We determine the biaxial strain in the (0001) plane at which the mean nearest-neighbour distance of YGaN2 (P3m1) reaches 2.0398 Å to within 0.0006 Å, using PBE calculations in VASP. The search is restricted to the discrete settings -3, -2, -1 and 0 %.

At −3 %, the first run returns 2.0309 Å.
The result to date is too low. It is established that stretching a crystal usually moves its atoms apart, so the search continues with −1 %, for which a value of 2.0395 Å is obtained.
The target is reproduced within the tolerance, and the search terminates at this point.